Goal: find which of 16 crystals that contain bismuth has an effective hole mass of 2.36 mₑ, within 0.09 mₑ. The effective hole mass is calculated for one candidate at a time with PBEsol in GPAW 26.7.0.

The candidates, with band gap as known from earlier calculations:

\begin{tabular}{lr}
\hline
candidate & band gap (eV) \\
\hline
Li4Mg4Bi3As (P-43m) & 0.5 \\
LaScAlBiO6 (Pm) & 1.9 \\
ScAlBi2O6 (P-6m2) & 1.1 \\
YIn2BiO6 (P-3m1) & 1.2 \\
Ba4NaBi3O (I4/mcm) & 0.3 \\
Bi2TeO6 (R-3) & 2.7 \\
Al3BiO6 (R3) & 2.6 \\
NaBiS2 (P-6m2) & 1.4 \\
Au2BiS3 (P2\_1/c) & 0.6 \\
TaPb2BiO6 (C2/m) & 1.6 \\
B3BiSbAs (P3m1) & 0.4 \\
AgBiTe2 (R3m) & 0.3 \\
NbBiO4 (P-4m2) & 0.5 \\
NbPb2BiO6 (Amm2) & 1.5 \\
Ca3BiN (Pm-3m) & 0.3 \\
YV2BiO8 (I-4) & 2.3 \\
\hline
\end{tabular}

Earlier results for crystals that contain bismuth show that those with a larger band gap mostly have a larger effective hole mass. This guides the choice.

First candidate: Au2BiS3, with an effective hole mass of 0.77 mₑ. To raise the result, the next crystal has a larger band gap: TaPb2BiO6, at 1.6 eV. Its calculation gives 0.47 mₑ. TaPb2BiO6 breaks the rule of thumb: its result lies further from the target. The band gap does not settle everything, and the search continues. Since the value is too low, Bi2TeO6 is tried next for its larger band gap of 2.7 eV. It gives 5.20 mₑ. Linear estimate from the last two results: a band gap of about 2.0 eV. Next is LaScAlBiO6 (1.9 eV), the closest left, with 2.35 mₑ. The search ends here, with this crystal as the answer.